For W3TeSe5 (single layer), the band gap should reach 1.68 eV, within 0.01 eV. The task is to find the share of Se replaced by S at which this happens. Each run is an LDA calculation in VASP. The calculations can only be done at 0, 40, 60, 80 and 100 %.

The first calculation is at 80 %. The result is 1.76 eV. This value is too high. One run does not show which way to go. So a second run is made at 40 %. It gives 1.68 eV. This result is within the tolerance of the target. The search ends here.